Among 12 crystals of space group I-4, one is sought whose mean nearest-neighbour distance is 1.765 Å, within 0.040 Å. Each candidate is calculated in turn, using PBEsol in the unnamed plane-wave code. The table below lists the mean atomic mass of each candidate. These values are already known.

```
candidate   mean atomic mass (u)
Mg2GeSnP4                     45
ZrHfTiGeO8                    43
TiSiGe2N4                     35
KH2N                          14
Cu2SiSnP4                     50
HfSnS4                        71
InAg2BS4                      59
NaH2N                         10
Zn4SiGeO8                     35
NaIn2AgS4                     61
ScAsO4                        31
LiH2N                          6
```

The choice is guided by earlier results. For crystals of space group I-4, those with a higher mean atomic mass mostly show a larger mean nearest-neighbour distance. First, NaIn2AgS4 is calculated. The result is 2.504 Å. This is too high. So the next candidate should have a lower mean atomic mass. It is ScAsO4, with a mean atomic mass of 31 u. It gives 1.729 Å. This crystal is the one sought. The search took two runs.